Using PET-OMAD-S as run in UPET 0.3.1, calculations are performed for InBAs2 (P-4m2) at several values of the biaxial strain in the (001) plane until its mean nearest-neighbour distance lies within 0.002 Å of 2.299 Å. Runs can be carried out only at 0, +1.5, +3 and +4.5 %, so the answer has to be found among these settings.

The search begins at 0 %, where the result is 2.270 Å. So far the value is too low. Since stretching a crystal usually moves its atoms apart, the next setting should lie on the side that corrects this, and +1.5 % was chosen. It gave 2.283 Å. A linear estimate from the last two points puts the target at roughly +3.3 %. The next run is therefore made at +3 %, the nearest available setting, and gives 2.298 Å. This is within the tolerance, and the search ends here after three runs.

The runs discussed so far are summarised in the table below, which keeps the order in which they were performed.

| strain (%) | mean nearest-neighbour distance (Å) |
|---|---|
| 0 | 2.270 |
| 1.5 | 2.283 |
| 3 | 2.298 |